### Finding the biaxial strain in the (001) plane that gives Al4CuRu (P4/mmm) a chosen density

This search looks for the biaxial strain in the (001) plane that gives Al4CuRu (P4/mmm) a density of 4.54 g/cm³ ± 0.01 g/cm³. The runs are made with PBEsol in CP2K. Results can be obtained at 0, +0.75, +1.5 and +2.25 % only.

At +1.5 %, the first calculation gives 4.51 g/cm³.

So far the value is too low. It is known that stretching a crystal usually lowers its density. This points to 0 % as the next setting. The result is 4.58 g/cm³.

A straight line through the last two runs reaches the target near +0.86 %. The nearest available setting is +0.75 %, which gives 4.54 g/cm³.

The result is close enough to the target. No further runs are needed.